At which strain along [0001] under uniaxial stress does the band gap of Al2O3 (R-3c) reach 7.229 eV, within 0.006 eV? Calculations with r2SCAN+D3(BJ) in VASP 6.6.1 answer this. Calculations are available only at -3, -2, -1 and 0 %.

The first run, at 0 %, gives 7.294 eV. At the first setting, which lies at one end of those available, the value is too high. It follows that the next candidate is -2 %. This run gives 7.229 eV. That is close enough to 7.229 eV. The search needed two runs in all.